Calculations with PBE in VASP 6.6.1 determine which biaxial strain in the (001) plane brings the mean nearest-neighbour distance of CoNi2RuSi8 (P2/m) to 2.3144 Å, within 0.0010 Å. For this search, runs are limited to -4.5, -3, -1.5 and 0 %.

A first calculation at 0 % gives 2.3384 Å.

The current value is too high. Since stretching a crystal usually moves its atoms apart, the next run moves to -3 %, which gives 2.3171 Å.

Still short of the target, so the setting is pushed further to -4.5 %. Result: 2.3121 Å.

The search stops here without success. 2.3144 Å falls between the results for -4.5 % and -3 %, which are adjacent settings, and neither comes within the tolerance. The nearest value, 2.3121 Å, belongs to -4.5 %. Interpolating linearly gives about -3.8 % for the target.